The aim is to identify one of 9 films that contain niobium with a work function of 3.683 eV, accurate to 0.040 eV, and PBE calculations in SIESTA 5.4.2 are carried out candidate by candidate.

Earlier calculations provide the mean nearest-neighbour distance for every candidate, as summarised below.

| candidate | crystal structure | film | mean nearest-neighbour distance (Å) |
|---|---|---|---|
| NbWMo(010) | Fmm2 | 4.6 Å | 2.631 |
| NbC(001) | rock salt | 13.4 Å | 2.187 |
| TiTaNbC3(010) | Imm2 | 4.4 Å | 2.146 |
| TaNbAsP(010) | Imm2 | 10.3 Å | 2.540 |
| Ta2NbGe6(001) | C222 | 13.6 Å | 2.628 |
| NbCoPb(110) | half-Heusler | 8.5 Å | 2.480 |
| NbMo2(100) | Fmmm | 8.0 Å | 2.588 |
| Ta3Nb2N5(10-10) | – | 8 Å, Nb at the surface | 2.086 |
| TaNbSe8(100) | P422 | 18.0 Å | 2.634 |

Earlier results for films that contain niobium show that those with a larger mean nearest-neighbour distance mostly have a larger work function, and this trend guided the choice of candidates.

The search starts with TiTaNbC3(010), for which the calculation gives 3.340 eV.

Since the target is undershot, the next candidate is NbCoPb(110), whose mean nearest-neighbour distance is larger at 2.480 Å, and it returns 3.939 eV.

The value lies above the target, which points to a candidate whose mean nearest-neighbour distance is smaller. For NbC(001), with 2.187 Å, the result is 3.547 eV.

In this case the search was unsuccessful. Its guiding rule and the data gathered indicate that the wanted crystal would have a mean nearest-neighbour distance between 2.187 Å and 2.480 Å. Because no untested candidate lies within that interval, the search stopped at this point, with NbC(001)'s value of 3.547 eV as the nearest result.